This search goes through 11 crystals that contain aluminium, one at a time, until one shows a band gap of 3.1 eV within 0.1 eV. Method: TPSSh in VASP 6.6.1. Structures were relaxed beforehand with r2SCAN. The mean atomic mass is already known for every candidate and is listed below.

```json
[
  {"candidate": "Al5InSb6", "structure": "P3m1", "mean atomic mass (u)": 82},
  {"candidate": "AlN", "structure": "wurtzite", "mean atomic mass (u)": 20},
  {"candidate": "Ca2AlAgS4", "structure": "I-42m", "mean atomic mass (u)": 43},
  {"candidate": "Al5InN6", "structure": "P3m1", "mean atomic mass (u)": 28},
  {"candidate": "AlGa2As2P", "structure": "P3m1", "mean atomic mass (u)": 58},
  {"candidate": "Mg2AlAgS4", "structure": "I-42m", "mean atomic mass (u)": 39},
  {"candidate": "AlGa2Sb2P", "structure": "P3m1", "mean atomic mass (u)": 73},
  {"candidate": "AlIn2Cu3O6", "structure": "C2/m", "mean atomic mass (u)": 45},
  {"candidate": "Al5InAs6", "structure": "P3m1", "mean atomic mass (u)": 58},
  {"candidate": "Al5InP6", "structure": "P3m1", "mean atomic mass (u)": 36},
  {"candidate": "CaMgAlAgS4", "structure": "I-4", "mean atomic mass (u)": 41}
]
```

In crystals that contain aluminium, mean atomic mass is a useful guide, since earlier results mostly pair a higher mean atomic mass with a smaller band gap.

First candidate: Al5InAs6, with a band gap of 1.7 eV.

Since the value is too low, Mg2AlAgS4 is tried next for its lower mean atomic mass of 39 u. It gives 3.3 eV.

A linear estimate from the last two results points to a mean atomic mass near 41 u. The closest remaining candidate is CaMgAlAgS4, at 41 u, which gives 3.1 eV.

This is the crystal sought, and the search ends.